One at a time, 10 crystals of space group P-43m are calculated with r2SCAN in GPAW 26.7.0 until one shows an estimated Vickers hardness of 35 GPa, within 1 GPa. Values of the volume per atom for all candidates are available from earlier calculations and appear below.

```
candidate  volume per atom (Å³)
Si7Sn                    21.781
Al3GaSb4                 29.255
AlGa3Sb4                 28.906
Si3C5                     9.190
Si7C                     17.356
Al4SbP3                  22.561
AlIn3P4                  24.250
In4SbAs3                 29.966
Si7Ge                    20.520
GaIn3As4                 26.949
```

For crystals of space group P-43m, earlier results indicate that the estimated Vickers hardness is mostly lower where the volume per atom is larger. The search uses this as a guide. Calculated first, AlIn3P4 gives 6 GPa. Too low a result calls for a smaller volume per atom, and Si3C5, with 9.190 Å³, gives 35 GPa. The crystal thus meets the target within the tolerance, and the search ended.